Here 11 crystals that contain calcium are searched for a c-axis lattice thermal conductivity at 300 K of 7.1 W/(m K), within 0.4 W/(m K), with one candidate at a time calculated by PET-OMAD-S in UPET 0.3.1. For each candidate, earlier calculations give the transverse speed of sound shown in the table.

| candidate | structure | transverse speed of sound (km/s) |
|---|---|---|
| CaMgO2 | R-3m | 4.90 |
| CaSnB2O6 | R-3 | 3.79 |
| Sr2CaTe3 | P-3m1 | 2.15 |
| Ca2ZnN2 | I4/mmm | 3.40 |
| CaCd2As2 | P-3m1 | 2.25 |
| Ca2MgSe3 | P-3m1 | 2.89 |
| CaWO4 | I4_1/a | 2.14 |
| CaTa2O6 | P-31m | 2.72 |
| CaCdC2O6 | R-3 | 2.92 |
| Ca2MgS3 | P-3m1 | 3.89 |
| CaMg2Sb2 | P-3m1 | 2.58 |

For crystals that contain calcium, earlier results indicate that the c-axis lattice thermal conductivity at 300 K is mostly higher where the transverse speed of sound is higher. The search uses this as a guide.

1. To begin with, CaCdC2O6 is calculated and yields 2.9 W/(m K).
2. With the result below the target, CaSnB2O6 is chosen for its higher transverse speed of sound of 3.79 km/s. It gives 6.9 W/(m K).

Since this is within the tolerance of the target value, this crystal is the one that was looked for, found after two runs.